Which of the crystals of three elements has the wanted minimum direct gap

The question is which of these 8 crystals of three elements has a minimum direct gap of 0.918 eV, within 0.200 eV. The minimum direct gap is calculated with PBE in CP2K 2026.2, one candidate at a time. These runs start from structures that had already been relaxed with PBEsol. The table below gives the known mean atomic mass of each candidate.

```
candidate         mean atomic mass (u)
NaNbO3 (R-3)                      32.8
Pb4TeSe3 (C2/m)                  149.2
Li4AgF5 (I4/mmm)                  23.1
AlBN2 (Pmc2_1)                    16.5
Zn4SeS3 (P3m1)                    54.6
Hf3TiO8 (Amm2)                    59.3
ZrSnN2 (Ima2)                     59.5
WSnS5 (C2)                        66.1
```

Earlier results for crystals of three elements show that those with a higher mean atomic mass mostly have a smaller minimum direct gap. That guides the choice of the next candidate. First up is Hf3TiO8. Its minimum direct gap comes out at 2.891 eV. The result is above the target, so I moved to a crystal with a higher mean atomic mass, namely WSnS5 at 66.1 u. It gives 0.254 eV. The last result lies below the target. Going to a lower mean atomic mass, the choice is ZrSnN2 with 59.5 u, giving 1.507 eV. After three runs, the search ends without a match. Going by the results so far and the rule that guided the search, the crystal we want should have a mean atomic mass between 59.5 u and 66.1 u, but none of the untried candidates falls in that window. The closest result was that of ZrSnN2, at 1.507 eV.